**Exercise: screening crystals of space group Pm-3m for a target longitudinal speed of sound**

The task is to find, among 11 crystals of space group Pm-3m, a crystal with a longitudinal speed of sound of 6.15 km/s, within 0.20 km/s. The longitudinal speed of sound is computed for one candidate after another, using PET-OMAD-S in UPET 0.3.1. Earlier calculations provide one number per candidate, the mean nearest-neighbour distance. The table shows them.

| candidate | mean nearest-neighbour distance (Å) |
|---|---|
| Cs3KBr4 | 3.5366 |
| Cs3KCl4 | 3.3904 |
| YTi3N4 | 2.1937 |
| Y3ScS4 | 2.6971 |
| HfNb3CN3 | 2.2120 |
| Li8SeS3 | 2.4702 |
| Y4AsP3 | 2.8211 |
| Cs3KF4 | 2.9167 |
| NaLi3H4 | 2.1296 |
| Ca3ZnO4 | 2.3294 |
| HfV3C4 | 2.1326 |

For crystals of space group Pm-3m, earlier results link the mean nearest-neighbour distance to the longitudinal speed of sound. A larger mean nearest-neighbour distance mostly comes with a lower longitudinal speed of sound. The search follows this trend.

Step 1: calculate Cs3KF4. The result is 3.06 km/s. We are below the target. We therefore move to a smaller mean nearest-neighbour distance. The candidate HfNb3CN3 has 2.2120 Å and gives 7.06 km/s. A linear estimate from the last two results suggests a mean nearest-neighbour distance of about 2.3723 Å. Among those left, Ca3ZnO4 is nearest, at 2.3294 Å. Its result is 7.34 km/s. With Ca3ZnO4, the search took a step backwards. The mean nearest-neighbour distance is evidently not the only influence. We keep searching. We are above the target. We therefore move to a larger mean nearest-neighbour distance. The candidate Y3ScS4 has 2.6971 Å and gives 5.84 km/s. The linear estimate gives a mean nearest-neighbour distance of 2.6211 Å. The best match left is Li8SeS3, at 2.4702 Å. The calculation gives 6.19 km/s. That is close enough to 6.15 km/s. This crystal is our answer.